# Finding the share of Si replaced by P at which Si7Ge (Pm) attains a chosen lattice parameter a

This section concerns the share of Si replaced by P needed for the lattice parameter a of Si7Ge (Pm) to reach 6.3725 Å, within a tolerance of 0.0080 Å. I ran r2SCAN calculations in GPAW 26.7.0 at successive settings. Calculations can be carried out only at the following settings: 0, 3.57, 7.14 and 14.29 %.

The first run, at 7.14 %, gave 6.2960 Å. The result is too low, but one point cannot show the direction of change, so I added a run at 0 %. This gave 6.3754 Å. The result agrees with the target within the tolerance, and the search was complete after two runs.